**Finding the thickness of a film with (110) faces at which GaAs (zinc blende) reaches a target ionisation energy**

Target: an ionisation energy of 5.182 eV for GaAs (zinc blende), with a tolerance of 0.004 eV. We vary the thickness of a film with (110) faces and calculate each case with r2SCAN in GPAW 26.7.0. The available runs are at 6.1, 10.2, 14.3 and 18.4 Å only.

We start at 18.4 Å and get 5.172 eV.

The first run used a setting at the end of the range. Its result was too low. Only settings on one side remain. The next run uses 10.2 Å. It gives 5.204 eV.

The target lies between the results at 10.2 Å and 18.4 Å, so we try 14.3 Å in between. It gives 5.181 eV.

The result matches 5.182 eV within the tolerance, which ends the search after three runs.